Dependence of the volume per atom of Ta2Al (P4_2/mnm) on pressure

At what pressure does the volume per atom of Ta2Al (P4_2/mnm) reach 15.86 Å³ within 0.04 Å³? Runs with PBEsol in Quantum ESPRESSO settle this. Calculations are available only at 0, 2.5, 5, 7.5 and 10 GPa, so the answer must be chosen from these settings.

A first calculation at 0 GPa yields 16.66 Å³. Because pressure lowers the volume per atom, a value that is too high calls for a move to 5 GPa. That setting gives 16.24 Å³. A straight line through the last two runs reaches the target near 9.5 GPa. The nearest available setting, 10 GPa, gives 15.87 Å³. This agrees with the target of 15.86 Å³ within the tolerance, so the search ends after three runs.